Target: a maximum zone-centre phonon frequency without LO shift of 912.72 cm⁻¹, within 20.00 cm⁻¹, among 10 crystals of three elements. Candidates are computed one by one using r2SCAN+D3(BJ)-ATM in the unnamed plane-wave code. Each candidate's mean nearest-neighbour distance, from earlier calculations:

```
candidate  structure  mean nearest-neighbour distance (Å)
K3TaO8         I-42m                                1.833
LiNbO2      P6_3/mmc                                2.109
Au2BrF        I4_1md                                2.170
GeSeS           P3m1                                2.468
MgTiO3          P4mm                                1.872
Al3AsP2         P3m1                                2.377
Al5InN6         P31m                                1.901
MgGeO3          Cmcm                                1.925
CdGeO3           R-3                                1.945
Ga5InP6           Cm                                2.362
```

For crystals of three elements, earlier results mostly pair a larger mean nearest-neighbour distance with a lower maximum zone-centre phonon frequency without LO shift, and this guides the search. Starting with MgGeO3, the maximum zone-centre phonon frequency without LO shift comes out as 760.49 cm⁻¹. Below the target, hence K3TaO8 next, whose mean nearest-neighbour distance of 1.833 Å is smaller. Result: 905.30 cm⁻¹. The result is within tolerance, so this is the crystal sought, and the search ends after two runs.